The aim is to find the pressure at which the minimum direct gap of GaB2PN2 (P3m1) equals 0.71 eV to within 0.01 eV. I use PBEsol calculations carried out with Quantum ESPRESSO 7.5. Only the settings 0, 4, 8, 12 and 16 GPa could be computed, so the answer has to be chosen from among them.

I start at 16 GPa and obtain 0.87 eV. I began at an extreme of the setting range and obtained a value above the target. That left settings on one side only, and I continued with 12 GPa, which yielded 0.84 eV. The last step went in the right direction but not far enough, so I continue to 8 GPa. This gives 0.80 eV. A linear estimate from the last two points gives about -1.0 GPa. I therefore run at 0 GPa, the nearest available setting, and get 0.71 eV. The result agrees with 0.71 eV within the tolerance, which concluded the search. In total I made four runs.